One at a time, 13 crystals of space group R3m are examined with PET-MAD-S 1.6 in UPET 0.3.1 to find a crystal whose elastic constant C44 comes to 91.9 GPa, within 7.0 GPa. For each candidate, the volume per atom is already known from previous calculations:

| candidate | volume per atom (Å³) |
|---|---|
| B5PN4 | 6.8 |
| InAuSb2 | 31.7 |
| VAlGe2 | 18.8 |
| CoCuSeO | 13.9 |
| Al4AsP2N | 18.4 |
| Zr2Si3GeN8 | 10.4 |
| AlB4P5 | 13.1 |
| Re3WTe4S4 | 21.5 |
| HfVCN | 10.4 |
| Be4CdS5 | 16.3 |
| TiNbN2 | 12.6 |
| Zn5SeS4 | 20.2 |
| ZrSi3GeSnN8 | 10.2 |

Among crystals of space group R3m, previous calculations indicate that a larger volume per atom usually goes with a lower elastic constant C44. This trend informs which candidate to examine next.

Calculated first, ZrSi3GeSnN8 has an elastic constant C44 of 130.9 GPa. Since the value is too high, the next candidate should have a larger volume per atom. CoCuSeO, with 13.9 Å³, gives 15.8 GPa. With the value below the target, Zr2Si3GeN8 is chosen for its smaller volume per atom of 10.4 Å³. Its result is 98.2 GPa. The search is complete: Zr2Si3GeN8 gives 98.2 GPa, close enough to 91.9 GPa. In total, three runs were needed.